The aim is the biaxial strain in the (0001) plane that brings the strain normal to the plane of Al4Se3S (P3m1) to 1.6 % within 0.2 %. The calculations use revPBE+D3(BJ) in GPAW. Calculations are available only at -3, -1.5, +1.5 and +3 %.

At -1.5 %, the first calculation yields 0.7 %. The value so far is too low. Since a crystal that is stretched in a plane usually gets thinner across it, the next run used -3 %, which gave 1.5 %. With this, the search for 1.6 % is complete after two runs.